Pressure as a control parameter for the mean nearest-neighbour distance of BaMg2Sb2 (P-3m1)

This section describes a search for the pressure that brings the mean nearest-neighbour distance of BaMg2Sb2 (P-3m1) to 2.967 Å, with a tolerance of 0.004 Å. All runs use LAK in VASP 6.6.1. Runs are restricted to the settings 0, 1.5, 3 and 4.5 GPa.

The search is started at 0 GPa, where 3.047 Å is found. The value obtained so far is too high. Since pressure usually brings the atoms closer together, the next run is made with 3 GPa, which gives 2.992 Å. A linear estimate places the target at about 4.4 GPa. Since 4.5 GPa is the nearest setting available, the next run is made there, with a result of 2.968 Å. This is within the tolerance around the target of 2.967 Å, and the search is ended after three runs.